Which of 11 crystals of three elements has a transverse speed of sound of 3.09 km/s, within 0.10 km/s? I calculate the transverse speed of sound with PET-OMat-S in UPET, one candidate at a time.

Earlier calculations provide the mean nearest-neighbour distance for all candidates, as follows.

```
candidate	structure	mean nearest-neighbour distance (Å)
Al4CuAg	Cmmm	2.56
NiCuAg	P3m1	2.56
LaTlSe2	R-3m	3.12
Ga2SbAs	P-4m2	2.57
Co4Ni3Cu	P-4m2	2.46
Co3Ge2S2	R-3m	2.27
Y2Sc3N5	R-3m	2.32
TiCoCu	Imma	2.51
SrScGa8	C2/m	2.65
Li3NiC4	Immm	1.74
Lu3AsSe3	R3m	2.78
```

The choice follows what earlier results show for crystals of three elements, namely that the transverse speed of sound tends to fall as the mean nearest-neighbour distance rises. For NiCuAg, the first candidate, the transverse speed of sound comes out as 2.27 km/s. Since this falls short, the next candidate should have a smaller mean nearest-neighbour distance. I choose Co3Ge2S2, at 2.27 Å, and get 3.12 km/s. The result lies within the tolerance, so this crystal is the one sought.